We're looking among 12 crystals that contain sodium for one with a volume per atom of 25.865 Å³, to within 0.700 Å³. We work through them one by one, using PBEsol in GPAW.

What we do know up front is the mean atomic mass of every candidate:

| candidate | structure | mean atomic mass (u) |
|---|---|---|
| NaGaTeSe | P4mm | 74.8 |
| NaLaTiO4 | I4mm | 39.1 |
| NaPd3 | I4/mmm | 85.6 |
| Na4TiSiF12 | R-3m | 22.0 |
| NaSc2AgTe4 | P4/mmm | 91.4 |
| NaHO | P2_1/m | 13.3 |
| NaCuO | P4/mmm | 34.2 |
| Na6BiSb | P-6m2 | 58.6 |
| NaLiY2Te4 | Cm | 89.8 |
| NaTlF2 | R-3m | 66.3 |
| NaAuB2Te4 | I422 | 94.0 |
| RbNaLi2Cl6 | Pmm2 | 33.5 |

Earlier results for crystals that contain sodium show that those with a higher mean atomic mass mostly have a larger volume per atom. We can use that to guide the choice. The first candidate is RbNaLi2Cl6, which gives 23.118 Å³. Too low. Next is NaLaTiO4, whose mean atomic mass is higher at 39.1 u, and it gives 12.765 Å³. So NaLaTiO4 took us further from the target, even though mean atomic mass said otherwise. Mean atomic mass is only a rough guide, and the search continues. Since the result is below the target, we pick NaSc2AgTe4 with its higher mean atomic mass of 91.4 u. That gives 25.449 Å³. So this is the crystal we were looking for.